### Selecting one of the crystals of space group P3m1 by its Young's modulus

Among 10 crystals of space group P3m1, one is sought whose Young's modulus lies within 2 GPa of 94 GPa. Each candidate is calculated in turn with PET-MAD-S 1.6 in UPET 0.3.1. Values of mean nearest-neighbour distance from earlier calculations are given for all candidates in the table below.

```
candidate    mean nearest-neighbour distance (Å)
Ca2PCl                                     2.805
Mg2HgTe2S                                  2.673
Al2GaBSb4                                  2.521
Mg3Zn4CdSe8                                2.491
Al3Ga3Sb5P                                 2.585
Cu2SeS                                     2.270
TaWMoN3                                    2.168
MgBeHg2Te4                                 2.679
Ga8Sb3As2P3                                2.451
Zn2Hg4Te3S3                                2.584
```

Earlier results for crystals of space group P3m1 show that those with a larger mean nearest-neighbour distance mostly have a lower Young's modulus. This guides the choice of candidates.

First to be calculated is Mg2HgTe2S, with 40 GPa.

Too low. Moving to a smaller mean nearest-neighbour distance, the search takes Al2GaBSb4, whose mean nearest-neighbour distance is 2.521 Å, and obtains 85 GPa.

Joining the two latest results by a straight line places the target near a mean nearest-neighbour distance of 2.491 Å. Mg3Zn4CdSe8, with 2.491 Å, is the nearest remaining candidate and yields 56 GPa.

Deviation from the rule for Mg3Zn4CdSe8: result further from target. The mean nearest-neighbour distance is not all that counts. Search continued. Since the value lies below the target, Ga8Sb3As2P3 is chosen for its smaller mean nearest-neighbour distance of 2.451 Å. Its result is 95 GPa.

This is the crystal that was sought, and the search ends.